For Li2O (Pnma), the thickness of a film with (001) faces is varied until the ionisation energy reaches 3.90 eV within 0.01 eV. Each run is an r2SCAN calculation in the unnamed plane-wave code. At present, the runs are limited to 5.8, 8.7, 11.7 and 14.6 Å.

The first run, at 11.7 Å, gives 3.97 eV. The value is above the target. With only one run, the direction is not yet known, so 5.8 Å is tried next and gives 3.71 eV. Between 5.8 Å and 11.7 Å the value passes the target. A run at 8.7 Å, in that range, gives 3.90 eV. Since this lies within the tolerance of the target, no further runs are needed.